### Matching a target shear modulus within crystals of space group C2/m

The task is to find, among 12 crystals of space group C2/m, one with a shear modulus of 18.59 GPa, to within 2.00 GPa. Each candidate needs its own SevenNet-0+D3(BJ) calculation in SevenNet.

Earlier calculations give the volume per atom for every candidate. We collect these values in the following table.

| candidate | volume per atom (Å³) |
|---|---|
| ScAl2Cu3O6 | 10.793 |
| AlInSi2O7 | 10.845 |
| GeSn2Se6 | 24.715 |
| Y2InCu3O6 | 14.912 |
| TaGaO4 | 12.693 |
| LuAlSi2O7 | 10.841 |
| Sr2ZnTeO6 | 12.732 |
| ScAlCu2O4 | 11.351 |
| ScInO3 | 12.791 |
| MgCdH4O4 | 9.048 |
| Bi4Se3S3 | 26.985 |
| ScAlO3 | 11.328 |

Among crystals of space group C2/m, those with a larger volume per atom mostly have a lower shear modulus in earlier results, and this guides our choice.

For Sr2ZnTeO6, the first candidate, you obtain 36.07 GPa. The value is too high. Next is ScInO3, whose volume per atom of 12.791 Å³ is larger, and the result is 35.17 GPa. Since the value exceeds the target, Y2InCu3O6 comes next, with a larger volume per atom of 14.912 Å³. It gives 17.97 GPa. The value is close enough to 18.59 GPa, so this crystal is the answer.